### Finding the biaxial strain in the (001) plane at which CoGe (P2_13) reaches a target density

Which biaxial strain in the (001) plane gives CoGe (P2_13) a density of 9.238 g/cm³? We accept results within 0.010 g/cm³. The calculations use GPAW with PBEsol. Only a fixed set of settings can be used. These are -3.6, -2.4, -1.2 and 0 %.

Our first calculation is at 0 %. It yields 9.123 g/cm³. From physics we know that stretching a crystal usually lowers its density. The current value is too low, so we move to −1.2 %. The result is 9.236 g/cm³. That is within the tolerance, so the search stops here.